For BaSrPt2O6 (P-6m2), we look for the pressure that gives a density of 8.21 g/cm³ (within 0.03 g/cm³). Calculations with r2SCAN in VASP 6.6.1 will tell us. The available settings are 0, 2.5, 5 and 7.5 GPa. No values in between can be computed here.

The first run is at 5 GPa. It gives 8.41 g/cm³.

We are too high at the moment. Recall that pressure raises the density. This points us to 2.5 GPa, which gives 8.21 g/cm³.

This is within the tolerance, and the search ends. In total we made two runs.